Goal: find the biaxial strain in its plane that brings the minimum direct gap of MoSeS (single layer) to 1.229 eV within 0.020 eV, using PBEsol calculations in GPAW. Structural relaxation was done separately, with r2SCAN, before the calculations reported here. I can run the calculation at -3, -1.5, 0, +1.5 and +3 % and at no other setting.

A first calculation at 0 % yields 1.498 eV. That is too high, and one run does not tell me which direction to go, so I tried −3 % next. It gives 1.626 eV.

The change went the wrong way, so the next setting is +3 %, on the opposite side. It yields 1.237 eV. The run at +3 % gives 1.237 eV and meets the target. In total I needed three runs.

Below is a summary of each run mentioned so far, kept in the order they were made.

| strain (%) | minimum direct gap (eV) |
|---|---|
| 0 | 1.498 |
| −3 | 1.626 |
| 3 | 1.237 |